## Control of mean nearest-neighbour distance in Li4TeO5 (P-1) by biaxial strain in the (010) plane

This section searches for the biaxial strain in the (010) plane that gives Li4TeO5 (P-1) a mean nearest-neighbour distance of 1.95 Å, with a tolerance of 0.01 Å. All runs use MACE-MPA-0, as implemented in MACE. The available settings are limited to -4.5, -3, -1.5 and 0 %.

A first calculation at 0 % gives 2.00 Å.

It is known that stretching a crystal usually moves its atoms apart. With the value so far too high, the search moves to −1.5 %, which yields 1.98 Å.

The last step went in the right direction but not far enough, so the next run is at −4.5 %. It gives 1.95 Å.

This meets the target of 1.95 Å within the tolerance, and no further runs are needed.

Below, the runs described in this section are listed in the order of execution.

| strain (%) | mean nearest-neighbour distance (Å) |
|---|---|
| 0 | 2.00 |
| −1.5 | 1.98 |
| −4.5 | 1.95 |